# A screen of crystals of four elements by maximum zone-centre phonon frequency without LO shift

This page records a search among 12 crystals of four elements for a maximum zone-centre phonon frequency without LO shift of 1185.62 cm⁻¹ (tolerance 40.00 cm⁻¹). Each candidate was calculated individually with PET-OMAD-S as implemented in UPET.

The mean nearest-neighbour distance of each candidate is known from earlier calculations and is listed in the table below.

| candidate | structure | mean nearest-neighbour distance (Å) |
|---|---|---|
| Cs2AuPCl6 | P4/mmm | 2.652 |
| Ca6SbPCl6 | P4/mmm | 2.823 |
| BeCdTeSe | Pmm2 | 2.422 |
| Cd2HgSeS2 | Imm2 | 2.546 |
| AlInGe4N2 | P-6m2 | 2.380 |
| InB2Bi2As | Cm | 2.279 |
| GaIn3Sb2P2 | Cmm2 | 2.539 |
| NaCSN | R3m | 1.642 |
| Sr2MgWSe6 | I4/m | 2.636 |
| TiMo3CN | Imm2 | 2.053 |
| TaNbMoP3 | P-6 | 2.481 |
| InGeBiSe4 | I-4m2 | 2.779 |

Among crystals of four elements, a larger mean nearest-neighbour distance has in earlier results mostly gone together with a lower maximum zone-centre phonon frequency without LO shift, and the search makes use of this. The first candidate is BeCdTeSe, whose maximum zone-centre phonon frequency without LO shift comes out as 467.26 cm⁻¹. As the result falls short of the target, the search moves to a smaller mean nearest-neighbour distance. The next candidate, TiMo3CN (2.053 Å), yields 685.69 cm⁻¹. To raise the result, a candidate with a smaller mean nearest-neighbour distance is needed. NaCSN, at 1.642 Å, gives 2048.64 cm⁻¹. The search ends here without a match. Going by the results so far and the rule that guided the search, the wanted crystal should have a mean nearest-neighbour distance between 1.642 Å and 2.053 Å, but none of the untried candidates falls in that range. The closest result was that of TiMo3CN, at 685.69 cm⁻¹.